# Selecting films that contain zinc by their ionisation energy

Among 12 films that contain zinc, we searched for one with an ionisation energy of 5.866 eV to within 0.090 eV. Each candidate was calculated in turn with HSE06 as implemented in VASP. All structures were first relaxed with PBE, a method other than the one used here. Previous calculations give the band gap of all candidates. They are summarised in the table that follows.

```json
[
  {"candidate": "ZnHgTeSe(11-20)", "crystal structure": "R3m", "film": "6.6 Å", "band gap (eV)": 1.9},
  {"candidate": "Ca2Zn3SnSb4(10-11)", "crystal structure": "–", "film": "14 Å, Sn at the surface", "band gap (eV)": 0.9},
  {"candidate": "Zn3TeSe2(110)", "crystal structure": "–", "film": "12 Å, Te at the surface", "band gap (eV)": 2.3},
  {"candidate": "ZnBe3Te2S2(11-20)", "crystal structure": "R3m", "film": "7.7 Å", "band gap (eV)": 3.0},
  {"candidate": "Mg5Zn2O7(110)", "crystal structure": "–", "film": "10 Å, Zn at the surface", "band gap (eV)": 2.6},
  {"candidate": "ZnHgSe2(11-20)", "crystal structure": "P3m1", "film": "8.5 Å", "band gap (eV)": 2.0},
  {"candidate": "Mg2ZnCdO4(11-20)", "crystal structure": "R3m", "film": "4.7 Å", "band gap (eV)": 2.4},
  {"candidate": "ZnBeO2(11-20)", "crystal structure": "P3m1", "film": "5.9 Å", "band gap (eV)": 4.2},
  {"candidate": "Zn2Hg2TeSe2S(11-20)", "crystal structure": "R3m", "film": "10.7 Å", "band gap (eV)": 1.6},
  {"candidate": "ZnSiN2(010)", "crystal structure": "Pna2_1", "film": "9.5 Å", "band gap (eV)": 3.8},
  {"candidate": "Li2Zn2AsP(11-20)", "crystal structure": "R3m", "film": "6.2 Å", "band gap (eV)": 1.4},
  {"candidate": "ZnHg2SeS2(11-20)", "crystal structure": "P3m1", "film": "6.2 Å", "band gap (eV)": 2.0}
]
```

Earlier results for films that contain zinc show that those with a larger band gap mostly have a higher ionisation energy. This trend guides the choice of candidates.

1. For the first candidate, Li2Zn2AsP(11-20), the ionisation energy came out as 4.638 eV.
2. The value was too low. The next candidate, Mg5Zn2O7(110), has a larger band gap of 2.6 eV, and it gave 6.711 eV.
3. Since the value was above the target, we chose a crystal with a smaller band gap. The choice was Zn2Hg2TeSe2S(11-20), at 1.6 eV, which gave 5.949 eV.

It is therefore the crystal that was looked for. The search required three runs.